**Finding the biaxial strain in the (0001) plane that gives Zn3GaInO6 (R3m) the wanted effective hole mass**

To find the biaxial strain in the (0001) plane that brings the effective hole mass of Zn3GaInO6 (R3m) to 1.022 mₑ, within a tolerance of 0.005 mₑ, a sequence of LDA calculations was run with SIESTA 5.4.2. It should be kept in mind that the available settings are limited to 0, +1.2, +2.4 and +3.6 %.

The first run, at 0 %, gives 1.005 mₑ.

A value that is too low at the very end of the range leaves only the settings on one side to be tried, and the search accordingly moved to +1.2 %, where the result was 1.023 mₑ.

With 1.023 mₑ at +1.2 %, the target of 1.022 mₑ is met after two runs.

Between the calculated settings, exactly 1.022 mₑ would correspond to roughly +1.13 %.